Finding a band gap match among crystals of three elements

Target: band gap of 1.945 eV, tolerance 0.200 eV, among 10 crystals of three elements. Band gap is computed per candidate, using PBE in VASP. All structures were relaxed with r2SCAN before these calculations.

Known mean atomic mass for each candidate:

```
candidate         mean atomic mass (u)
Si2GeSn (Cm)                     61.88
HfPdSi (Pnma)                   104.33
Na3YCl6 (Fm-3m)                  37.06
AlCuS2 (I-42d)                   38.66
KH2N (P4_2/ncm)                  13.78
WGeSn (C2/m)                    125.06
Ti3Al8W (Amm2)                   45.27
WPbO4 (I4_1/a)                   75.84
K2AgF4 (I4/mmm)                  37.44
Na3YCl6 (P2_1/c)                 37.06
```

For crystals of three elements, a higher mean atomic mass has mostly gone with a smaller band gap in earlier results. That trend steers the selection.

The first crystal calculated is Ti3Al8W, with a band gap of 0.000 eV. This lies below the target. A crystal with a lower mean atomic mass is tried next: KH2N, at 13.78 u. The result is 2.584 eV. This is too high, so a crystal with a higher mean atomic mass comes next: Na3YCl6 (P2_1/c), whose mean atomic mass is 37.06 u. It gives 5.213 eV. Na3YCl6 (P2_1/c) moves away from the target despite its mean atomic mass. The rule of thumb is only rough. Result too high. Next candidate AlCuS2, mean atomic mass 38.66 u, higher than before. Result 1.837 eV. The result is close enough to 1.945 eV, so this crystal is the one. Search finished.